Locating a target mean nearest-neighbour distance among crystals of four elements

Calculations with PET-OMat-S in UPET, made for one candidate at a time, are to find which of 10 crystals of four elements has a mean nearest-neighbour distance of 2.85 Å, within 0.02 Å.

The following table gives the known mean atomic mass of every candidate.

```
candidate,mean atomic mass (u)
Na2ZnHgAs2 (P-4m2),77
ScAlGaN3 (I4mm),31
LaScGaN3 (P3m1),49
Al3NiCuRu (P4mm),51
LaZnNi2Si (I4mm),70
LiAgB2C2 (P-3m1),27
AlGaIn3P5 (Cm),60
HgPt10Si2Pb (Pmmm),172
AlGa6InN8 (Pm),42
Al4AsP2N (R3m),32
```

Among crystals of four elements, a higher mean atomic mass has mostly gone together with a larger mean nearest-neighbour distance in earlier results, and the choice of candidates follows this trend.

The search starts with LaZnNi2Si, which gives 2.49 Å.

Since the value is too low, Na2ZnHgAs2 is chosen next for its higher mean atomic mass of 77 u. It yields 2.85 Å.

This crystal is therefore the one sought, and the search ends.